## Adjustment of share of Nb replaced by Ta to reach a prescribed density for NbC (WC type)

The share of Nb replaced by Ta at which the density of NbC (WC type) reaches 12.072 g/cm³ within 0.300 g/cm³ is sought. It is determined by PBEsol calculations with the unnamed plane-wave code. Only 0, 33.3, 66.7 and 100 % are supported as settings for new runs.

The calculation at 33.3 % yields 9.836 g/cm³.

The value is too low. To find which way to go, a run at 66.7 % is made, giving 11.998 g/cm³.

With this, 12.072 g/cm³ is matched within the tolerance after two runs, and the search is closed.